Matching a wanted maximum zone-centre phonon frequency without LO shift within a set of crystals of four elements

Among 13 crystals of four elements, a crystal with a maximum zone-centre phonon frequency without LO shift of 343 cm⁻¹, within 30 cm⁻¹, is sought. The candidates are calculated individually with SevenNet-0 in SevenNet. Earlier calculations provide the volume per atom for every candidate, as given in the following table.

| candidate | structure | volume per atom (Å³) |
|---|---|---|
| Sc2Ge3Te3Se3 | C2/m | 26.7 |
| SrCaHf2O6 | Pmm2 | 14.1 |
| Ca2TiMnO6 | Fm-3m | 11.3 |
| YScTa2O8 | Cm | 13.4 |
| ZnGeAsP | R3m | 22.1 |
| CdSi2GeO7 | C2 | 11.3 |
| FeCoAuPd | Pmmm | 14.2 |
| AlGa2Cu3O6 | C2/m | 11.0 |
| AlGaIn2Se6 | Cm | 25.3 |
| TiNbPb2O6 | I4mm | 13.3 |
| Sb4TeSO4 | Cmmm | 17.8 |
| TaCrCN | Pmm2 | 9.9 |
| Ca2MnFeSi2 | P-4m2 | 19.5 |

Previous calculations on crystals of four elements show that a lower maximum zone-centre phonon frequency without LO shift is mostly found together with a larger volume per atom. The next candidate is chosen with this in mind.

The first result, for Sb4TeSO4, is 408 cm⁻¹. The result is too high, so a crystal with a larger volume per atom is taken next: Ca2MnFeSi2, with a volume per atom of 19.5 Å³. It gives 364 cm⁻¹. Since the value is sufficiently close to the target of 343 cm⁻¹, this is the crystal that was being looked for. The search required two runs.